## Search over the biaxial strain in the (010) plane for a target volume per atom in CoNiPt2 (Cmmm)

Calculations with PBE (SIESTA) are used to find the biaxial strain in the (010) plane that brings the volume per atom of CoNiPt2 (Cmmm) to 13.598 Å³, within 0.020 Å³. Calculations are available only at the following settings: -1, 0, +1 and +2 %.

The search starts at 0 %, giving 13.503 Å³. The result so far is too low. Given that stretching a crystal usually gives it more volume, +2 % is chosen next and yields 13.704 Å³.

From a straight line through the last two runs, the target lies at about +0.9 %. The run at +1 %, the closest available setting, gives 13.605 Å³. This meets the target of 13.598 Å³ within tolerance, and the search stops.